The goal is a volume per atom of 11.60 Å³ for Hf3CN2 (C2/m), give or take 0.03 Å³. The question is what biaxial strain in the (001) plane gets there. We use PBEsol calculations in VASP 6.6.1 to find out. Runs were possible at a fixed set of settings only. These were -3, -2, -1 and 0 %.

The first run is at -1 %. It gives 11.44 Å³.

The search tries 0 % next and gets 11.62 Å³. The reason for this choice is simple. The value was too low, and stretching a crystal usually gives it more volume.

The value is within the tolerance. No further runs are needed.